Among 8 films with (100) faces, one with a density of states near the Fermi level of 0.582 states/eV per atom within 0.020 states/eV per atom is sought. The calculations use PBE in CP2K 2026.2, one candidate at a time. Each candidate's mean nearest-neighbour distance, taken from earlier calculations, appears in the following table.

```
candidate     crystal structure                    film  mean nearest-neighbour distance (Å)
NiRuGe2(100)               P2_1                   9.4 Å                               2.4402
TaWO4(100)                 Cmmm                  10.5 Å                               1.9695
TiPdSi2(100)             Pmn2_1                   9.8 Å                               2.5149
LiNiP(100)                    –  8 Å, Li at the surface                               2.3192
Cu2Pd5(100)                C2/m                  16.4 Å                               2.6500
NiSi(100)                  Pnma                  12.8 Å                               2.2900
TiGeSb(100)                   –  7 Å, Sb at the surface                               2.7039
TiSi(100)                  Cmmm                   5.4 Å                               2.6429
```

Among films with (100) faces, a larger mean nearest-neighbour distance has mostly gone with a higher density of states near the Fermi level in earlier results, and the choice here follows this.

The first candidate is TiSi(100), with a density of states near the Fermi level of 0.962 states/eV per atom.

Too high. Next is LiNiP(100), whose mean nearest-neighbour distance of 2.3192 Å is smaller, with a result of 0.594 states/eV per atom.

Here the result is within the tolerance around the target 0.582 states/eV per atom, so this is the crystal sought.